**Finding the biaxial strain in the (10-10) plane that gives In4Se3S3 (R32) a chosen density**

Our goal: tune the biaxial strain in the (10-10) plane until the density of In4Se3S3 (R32) comes to 5.37 g/cm³, to within 0.01 g/cm³. Each run is a PBE calculation done in the unnamed plane-wave code. The settings we can run are -3.6, -2.4, -1.2 and 0 %, and those are the only ones available to us.

Starting at -2.4 %, we get 5.42 g/cm³.

The result is too high. It helps to recall that stretching a crystal usually lowers its density. Following that, we try 0 %, which gives 5.30 g/cm³.

From the last two runs, a linear estimate says about -1.4 %. We go to -1.2 %, as close as we can get, and the result is 5.36 g/cm³.

That is within the tolerance of the target, so the search ends here.